To find the biaxial strain in the (0001) plane that gives TaWTe4 (P-6m2) a density of states near the Fermi level of 0.603 states/eV per atom (within 0.004 states/eV per atom), I ran VASP with rev-vdW-DF2 at several settings. Keep in mind that the settings are limited to -1.5, 0, +1.5 and +3 %.

At 0 %, the result was 0.545 states/eV per atom. That is too low. One run doesn't tell which way to go, so I ran a second one at +1.5 %. It gave 0.523 states/eV per atom.

That went the wrong way. So I tried −1.5 %, on the other side. It gave 0.604 states/eV per atom. This lies within the tolerance of the target. The search took three runs.